At which share of Ti replaced by Nb does the lattice parameter a of HfTi3O8 (C222) reach 5.6920 Å, within 0.0100 Å? Calculations with PBE in VASP answer this. Calculations can be done at 0, 33.3, 66.7 and 100 % and at no other setting.

At 0 %, the first run gives 5.4411 Å. A value that is too low at the outermost setting leaves a single direction open. The search therefore continues with 66.7 % and obtains 5.6019 Å. The last change went the right way without reaching the target. Continuing to 100 % gives 5.6903 Å. This is within the tolerance, and the search ends.